### Tuning the lattice parameter a of TaNbTe2Se2 (single layer) by share of Se replaced by S

The question here is the share of Se replaced by S at which the lattice parameter a of TaNbTe2Se2 (single layer) comes to 3.504 Å, within 0.005 Å. It is answered by calculations with PBE in CP2K 2026.2. Calculations can be done at 0, 25, 50, 75 and 100 % and at no other setting.

At 100 %, the first run gives 3.474 Å. A value that is too low at the outermost setting leaves a single direction open. The search therefore continues with 50 % and obtains 3.527 Å. A straight line through the last two runs reaches the target at about 72 %. The nearest setting available is 75 %, which gives 3.505 Å. This is within the tolerance, and the search ends.